Searching crystals that contain mercury for a given formation energy

I ask which of 15 crystals that contain mercury has a formation energy of -0.128 eV/atom, within 0.020 eV/atom, and calculate the formation energy for one candidate at a time with MACE-MPA-0+D3(BJ) in MACE. From earlier calculations, the candidates have the mean nearest-neighbour distances shown here.

| candidate | structure | mean nearest-neighbour distance (Å) |
|---|---|---|
| Zn5HgS6 | P3m1 | 2.346 |
| Zn2CdHgSe3S | Pm | 2.471 |
| Zn3Hg3Te5S | P3m1 | 2.654 |
| ZnHgS2 | P6_3mc | 2.388 |
| CdHg4Te5 | I-4m2 | 2.839 |
| Zn3Cd2HgS6 | Pm | 2.393 |
| Hg7Te5SeS | Cm | 2.731 |
| Zn3Cd2HgSe6 | P3m1 | 2.534 |
| CdHgI4 | P-4m2 | 2.829 |
| CdHgTeSe | R3m | 2.721 |
| Zn3Cd2HgS6 | P3m1 | 2.409 |
| Cd3Hg2SeS4 | R3m | 2.557 |
| Zn3Cd2HgTe6 | P3m1 | 2.721 |
| CdHg3I5Br3 | Pmm2 | 2.745 |
| Y2ZrHgO6 | P2_1/c | 2.119 |

For crystals that contain mercury, earlier results show that a higher formation energy mostly comes with a larger mean nearest-neighbour distance. This guides my choice among the candidates.

Zn2CdHgSe3S comes first and gives -0.521 eV/atom. To bring the value up I take Cd3Hg2SeS4, whose mean nearest-neighbour distance of 2.557 Å is larger. It yields -0.471 eV/atom. Too low. I therefore pick Zn3Hg3Te5S, whose mean nearest-neighbour distance is larger at 2.654 Å, and obtain -0.226 eV/atom. Since the result lies below the target, I choose a candidate with a larger mean nearest-neighbour distance. It is Zn3Cd2HgTe6 (2.721 Å), and the result is -0.308 eV/atom. This goes against the rule: Zn3Cd2HgTe6 lies further from the target than before. So mean nearest-neighbour distance alone does not settle the matter, and I continue. Since the result lies below the target, I choose a candidate with a larger mean nearest-neighbour distance. It is Hg7Te5SeS (2.731 Å), and the result is -0.115 eV/atom. This crystal meets the target of -0.128 eV/atom, so the search ends here.